Goal: pick, from 14 films that contain tantalum, a crystal with a surface energy of 1.61 J/m² within 0.06 J/m². The surface energy comes from MACE-MPA-0+D3(BJ) runs in MACE 0.3.16, one candidate at a time. The following table gives the mean nearest-neighbour distance of the candidates, taken from earlier calculations.

| candidate | crystal structure | film | mean nearest-neighbour distance (Å) |
|---|---|---|---|
| TaAs2(001) | C2/m | 20.2 Å | 2.589 |
| TaNbO5(010) | P2_1/m | 9.6 Å | 1.901 |
| TaNbP2(010) | Pc | 14.1 Å | 2.458 |
| ScTaO4(010) | P2/c | 11.4 Å | 1.939 |
| Ta2As3P(010) | Cm | 5.0 Å | 2.496 |
| YTaO4(001) | P2_1 | 10.8 Å | 2.034 |
| TaNO(001) | P2_1/c | 10.3 Å | 1.972 |
| Li2TaNbO6(11-20) | R-3 | 7.7 Å | 1.936 |
| Ba2YTaO6(110) | Fm-3m | 9.0 Å | 2.162 |
| TaInO4(001) | P2/c | 10.4 Å | 1.956 |
| MgTaNbO6(100) | P4_2nm | 4.8 Å | 1.897 |
| TaAs(110) | I4_1md | 3.6 Å | 2.556 |
| Li2TaSbO6(11-20) | R-3 | 10.3 Å | 1.934 |
| Sc2TaNbO8(001) | Immm | 6.8 Å | 1.986 |

For films that contain tantalum, earlier results link a larger mean nearest-neighbour distance to a higher surface energy in most cases, and the search follows this trend. We start with Sc2TaNbO8(001), which gives 0.71 J/m². Too low. The next choice is TaNbP2(010), with a larger mean nearest-neighbour distance of 2.458 Å, and it returns 2.83 J/m². A linear estimate places the target at about 2.186 Å in mean nearest-neighbour distance, so we run Ba2YTaO6(110), whose mean nearest-neighbour distance of 2.162 Å is nearest. The result is 1.60 J/m². That result matches the target within the tolerance, and this crystal is the one the search looks for.